At what pressure does the density of InCuAu2Sn4 (Pmn2_1) come to 9.428 g/cm³? A result within 0.010 g/cm³ is accepted, and each run is made with PET-MAD-S 1.6 in UPET. It is assumed that runs are possible at 0, 0.5, 1 and 1.5 GPa and at no other settings.

The search is begun at 1.5 GPa, where 9.556 g/cm³ is found. The next setting is fixed by the observation that pressure raises the density. As the present value is too high, the run is made at 0.5 GPa. It gives 9.424 g/cm³. Since this lies within the tolerance, no further run is needed. By interpolation between the runs, a value of exactly 9.428 g/cm³ is estimated at approximately 0.530 GPa.